## Screening films that contain sulfur for a given ionisation energy

The search looks among 17 films that contain sulfur for one with an ionisation energy of 7.24 eV, within 0.10 eV. Each candidate is calculated in turn with PBE0@PBE in GPAW 26.7.0. All structures were first relaxed with PBEsol. The values were then calculated on these structures. The following table shows the band gap for each candidate, taken from earlier calculations.

| candidate | crystal structure | film | band gap (eV) |
|---|---|---|---|
| BaSeS3(001) | P2_1/m | 6.8 Å | 3.0 |
| BaCSNCl(010) | P2_1/m | 9.2 Å | 6.0 |
| NaS(10-10) | P-62m | 17.6 Å | 2.2 |
| Cd4Se3S(10-10) | – | 15 Å, S at the surface | 2.6 |
| In2TeS(110) | Pmn2_1 | 7.8 Å | 1.9 |
| Pb3SeS2(110) | I4/mmm | 11.9 Å | 2.2 |
| Si5S2O8(001) | – | 9 Å, S at the surface | 5.0 |
| Cd2SeS(11-20) | P3m1 | 8.4 Å | 3.3 |
| In2S3(0001) | R-3c | 8.8 Å | 3.4 |
| ZnCd2SeS2(100) | I-4m2 | 4.1 Å | 3.6 |
| HfSnS4(010) | Pc | 6.3 Å | 2.3 |
| Zn2TeS(11-20) | R3m | 8.1 Å | 3.5 |
| Li2Ga2TeS3(11-20) | – | 8 Å, Te at the surface | 3.4 |
| Zr3S2O4(001) | – | 8 Å, S at the surface | 3.4 |
| Rb2S(010) | Pnma | 5.0 Å | 2.6 |
| BaHfS3(11-20) | P3m1 | 4.4 Å | 4.6 |
| Zn2SeS(010) | Cm | 3.9 Å | 4.8 |

The search was guided by earlier results for films that contain sulfur. In these, the ionisation energy is mostly higher where the band gap is larger.

Zn2TeS(11-20) is calculated first. Its ionisation energy comes out as 6.40 eV. The result is below the target. So the next candidate has a larger band gap: Zn2SeS(010), at 4.8 eV. It gives 7.29 eV. This is the crystal that was looked for. No further crystals were checked.